Here is how I found the biaxial strain in the (0001) plane at which TiCrSiN (R3m) has a Fermi velocity of 2.165 ×10⁵ m/s, to within 0.006 ×10⁵ m/s. All runs were done with PBEsol in VASP. Bear in mind that the calculations can be set up at -2, -1, 0, +1 and +2 % and at no other settings.

My starting point was 0 %, and the result there was 2.200 ×10⁵ m/s.

It was too high, and without a second point I had no idea which way to go, so I ran +2 % as well, giving 2.132 ×10⁵ m/s.

Drawing a straight line through the last two results puts the target at roughly +1.0 %. The closest setting I could use was +1 %, and there the result was 2.164 ×10⁵ m/s.

Since this lies within the tolerance, the search was complete after three runs.